# Search among crystals of space group I-4 for a crystal with the wanted minimum direct gap

The question is which of 11 crystals of space group I-4 has a minimum direct gap of 4.0 eV, to within 0.1 eV. The minimum direct gap is calculated for one candidate at a time with PBEsol in SIESTA 5.4.2. For each candidate, the formation energy from previous calculations is listed below.

| candidate | formation energy (eV/atom) |
|---|---|
| ScPS4 | -0.96 |
| LaPS4 | -1.09 |
| LiGaSnS4 | -0.77 |
| CaGaInTe4 | -0.62 |
| GaAgSnS4 | -0.48 |
| Cd2SiSnP4 | -0.14 |
| Zr2SiGeO8 | -2.94 |
| In4SeC2S | 0.16 |
| SiSnPb2P4 | 0.08 |
| MgCdSn2P4 | -0.17 |
| YPS4 | -0.99 |

The choice is steered by earlier results for crystals of space group I-4, in which formation energy and minimum direct gap mostly move in opposite directions, a higher formation energy going with a smaller minimum direct gap.

The first candidate is LiGaSnS4, and its minimum direct gap comes out as 2.2 eV.

Below target, hence a candidate with a lower formation energy: Zr2SiGeO8, with -2.94 eV/atom, giving 4.0 eV.

This crystal meets the target of 4.0 eV, so no further candidates need checking.